## Finding the share of I replaced by Br that gives RbI (rock salt) a target band gap

At which share of I replaced by Br does the band gap of RbI (rock salt) reach 4.223 eV, within 0.020 eV? I answer this with PBEsol calculations in Quantum ESPRESSO. Runs were possible only at 0, 25, 50, 75 and 100 %, so the answer is limited to these settings.

Starting at 0 %, I get 3.793 eV.

The first run uses the setting at one end of the range and gives a value that is too low. Only settings on one side remain, so 50 % comes next. It gives 3.919 eV.

I move further in the same direction to 75 %, since the last step was not enough. This gives 4.034 eV.

That moved in the right direction but fell short, so the next run is at 100 %, further on, with 4.225 eV.

This is within the tolerance, so I stopped after four runs.

Between the runs, interpolation gives about 99.7 % for exactly 4.223 eV.